### Finding the pressure that gives MgZnW2O8 (P2) a chosen lattice parameter b

The aim is to find the pressure at which MgZnW2O8 (P2) has a lattice parameter b of 5.717 Å, within 0.008 Å. The runs use PBE in Quantum ESPRESSO 7.5. Runs can be made at 0, 4, 8 and 12 GPa only.

A first calculation at 0 GPa yields 5.782 Å. The last result was too high. In general, pressure usually shortens the lattice parameters. This led to 8 GPa as the next setting, with a result of 5.667 Å. The last two runs define a straight line. It meets the target at about 4.5 GPa. The next run is at 4 GPa, the nearest setting. The result is 5.718 Å. The value is within the tolerance of the target, so the search stopped.